### The biaxial strain in the (001) plane at which ZrHf3TiN5 (Imm2) reaches the wanted density

The density of ZrHf3TiN5 (Imm2) should come to 10.868 g/cm³, within 0.020 g/cm³. I searched for the biaxial strain in the (001) plane that does this, using SevenNet-l3i5 in SevenNet. Keep in mind that the settings are limited to -1.5, -0.75, 0, +0.75 and +1.5 %.

At 0 %, the result was 10.789 g/cm³. The value is too low. From physics, stretching a crystal usually lowers its density. So the next run uses -1.5 %. The result is 10.973 g/cm³. A straight line through the last two runs reaches the target at about -0.64 %. The nearest available setting is -0.75 %. It gave 10.881 g/cm³. This lies within the tolerance of the target. The search took three runs.

Below is each run I described, in the same order.

```
strain (%)  density (g/cm³)
0                    10.789
-1.5                 10.973
-0.75                10.881
```